## Target Fermi velocity for AlAg (WC type): search over strain along [0001] under uniaxial stress

Using Quantum ESPRESSO 7.5 with PBEsol, we vary the strain along [0001] under uniaxial stress for AlAg (WC type) until its Fermi velocity comes to 9.832 ×10⁵ m/s, within 0.002 ×10⁵ m/s. All crystals entered the calculations in structures previously relaxed with PBE. Calculations can be done at 0, +0.8, +1.6 and +2.4 % only, which sets the resolution of the answer.

The first run, at 0 %, gives 9.838 ×10⁵ m/s. Run one was made at the edge of the available settings. Its value was too high, which leaves settings on one side only. Setting +1.6 % comes next and gives 9.788 ×10⁵ m/s.

The target lies between the results at 0 % and +1.6 %, so we run at +0.8 %, which lies between them. It gives 9.828 ×10⁵ m/s. No setting meets the tolerance. The target of 9.832 ×10⁵ m/s lies between the results for 0 % and +0.8 %, which are neighbouring settings, but neither is close enough. The nearer one is +0.8 %, with 9.828 ×10⁵ m/s. A straight line between the two results reaches the target at about +0.48 %.